Among 10 crystals with the Heusler structure, I looked for one with an elastic constant C12 of 32 GPa (within 4 GPa), calculating candidates one by one with PBEsol in SIESTA 5.4.2.

Earlier calculations provide the mean nearest-neighbour distance for every candidate, as shown in the following table.

<table>
<tr><th>candidate</th><th>mean nearest-neighbour distance (Å)</th></tr>
<tr><td>Li2CuSb</td><td>2.71</td></tr>
<tr><td>Li2CdPb</td><td>2.92</td></tr>
<tr><td>NaLi2As</td><td>2.77</td></tr>
<tr><td>VGaFe2</td><td>2.45</td></tr>
<tr><td>ZnNi2Pb</td><td>2.64</td></tr>
<tr><td>CdAg2Au</td><td>2.83</td></tr>
<tr><td>KGa2In</td><td>3.14</td></tr>
<tr><td>Li2InPb</td><td>2.97</td></tr>
<tr><td>Mg2CdCu</td><td>2.84</td></tr>
<tr><td>Mg2CdAg</td><td>2.91</td></tr>
</table>

Earlier results for crystals with the Heusler structure show that those with a larger mean nearest-neighbour distance mostly have a lower elastic constant C12, and this is used to guide the choice of candidates.

1. The calculation for CdAg2Au, the first candidate, gives 120 GPa.
2. The value is too high. Moving to a larger mean nearest-neighbour distance, the next candidate was Li2InPb, with 2.97 Å, and it gave 33 GPa.

This crystal is accordingly the one that was being looked for, and no further candidates need to be examined.